Among 10 films that contain phosphorus, we look for one whose electron affinity equals 4.3 eV within 0.1 eV. Quantum ESPRESSO 7.5 calculates the electron affinity at the PBE level for one candidate at a time.

The table below lists the band gap of each candidate from earlier calculations.

| candidate | crystal structure | film | band gap (eV) |
|---|---|---|---|
| AlGa2AsPN(010) | – | 7 Å, As at the surface | 1.740 |
| Ga2In3AsP4(11-20) | R3m | 4.1 Å | 1.788 |
| Al4GaAsP4(010) | Cm | 7.9 Å | 1.328 |
| AlGa2SbP2(11-20) | P3m1 | 8.1 Å | 0.991 |
| AlGaInP3(010) | Cm | 6.0 Å | 0.675 |
| Ga2In3As2P3(100) | Imm2 | 8.3 Å | 1.040 |
| GaInP2(100) | Pmn2_1 | 6.1 Å | 1.202 |
| MgSnP2(110) | I-42d | 4.2 Å | 1.544 |
| AlIn2AsP2(11-20) | P3m1 | 6.2 Å | 0.677 |
| Ga2SbP(100) | Pmn2_1 | 8.3 Å | 1.262 |

For films that contain phosphorus, earlier results link a larger band gap to a smaller electron affinity in most cases, and the search follows this trend.

Starting with AlGaInP3(010), we obtain 4.8 eV. The result exceeds the target. We move to a larger band gap and take GaInP2(100) (1.202 eV), which yields 4.3 eV. The result lies within the tolerance, so this is the crystal we look for, found after two runs.